# A chosen formation energy sought among crystals that contain vanadium

Target: a formation energy of -0.4600 eV/atom within 0.0700 eV/atom, among 15 crystals that contain vanadium. Each candidate is calculated in turn with r2SCAN in GPAW. Below are the volumes per atom of all candidates, as calculated earlier.

```
candidate	structure	volume per atom (Å³)
Nb5VN6	P-6	11.048
V2SiP2S2	P-6m2	16.459
V3Sb2	R-3m	17.879
Ti3V3Al2C4	P-3m1	11.743
TiVW2Se8	Cmm2	21.779
Ti2TaVSi4Ge4	C222	14.643
VMoAs2	P3m1	15.682
Rb2NbVO6	Fm-3m	12.295
V3Ag	Cu3Au type	14.427
TaV2W	Heusler	15.153
HfV2	cubic Laves	16.327
NbVSiC	R3m	12.902
VGe2B	P3m1	15.278
Ta3VC4	Pmmm	10.683
Ta5VN6	P-6	11.053
```

In earlier results for crystals that contain vanadium, volumes per atom and formation energies mostly rise together: a larger volume per atom usually means a higher formation energy. This guides the choice. Starting with V2SiP2S2: formation energy -0.3865 eV/atom. The value is above the target, so the next candidate has a smaller volume per atom. This is VMoAs2 (15.682 Å³), which gives -0.4027 eV/atom. Close enough to -0.4600 eV/atom, so this is the crystal sought.